The aim was to find which of 13 crystals that contain iron has a Debye temperature of 329 K, within 9 K. Candidates were calculated one after another using MACE-MPA-0 in MACE 0.3.16.

The following table lists the mean atomic mass, which is known for every candidate.

\begin{tabular}{lrr}
\hline
candidate & structure & mean atomic mass (u) \\
\hline
FeCo7 & Pmm2 & 59 \\
Zn5FeO6 & Cm & 40 \\
Mn2FeCo5 & I4/mmm & 58 \\
MnFe3NiPt3 & P2/m & 108 \\
LaFePtSi2 & I-4m2 & 89 \\
FeCoNi & I4mm & 58 \\
FeCo2Pt & P4/mmm & 92 \\
MnFe2Co & R-3m & 56 \\
ZrFe6Si5Ge & P-6m2 & 49 \\
FeAu4 & R-3m & 169 \\
Fe3Co2Pt & P4/mmm & 80 \\
InFeH2O4 & Pm & 30 \\
Fe2PdIr & P4/mmm & 103 \\
\hline
\end{tabular}

For crystals that contain iron, earlier results indicate that the Debye temperature is mostly lower where the mean atomic mass is higher. The choice of candidates follows this trend.

1. The first calculation, for InFeH2O4, gave 562 K.
2. The value was too high. The next candidate, MnFe3NiPt3, has a higher mean atomic mass of 108 u, and it gave 349 K.
3. With the result above the target, we turned to FeAu4, whose mean atomic mass of 169 u is higher. It yielded 137 K.

After three runs, no candidate met the search criterion. The values obtained, together with the selection rule, place the mean atomic mass of the sought crystal between 108 u and 169 u. No remaining untested crystal has a mean atomic mass in that range. The nearest value, 349 K, was obtained for MnFe3NiPt3.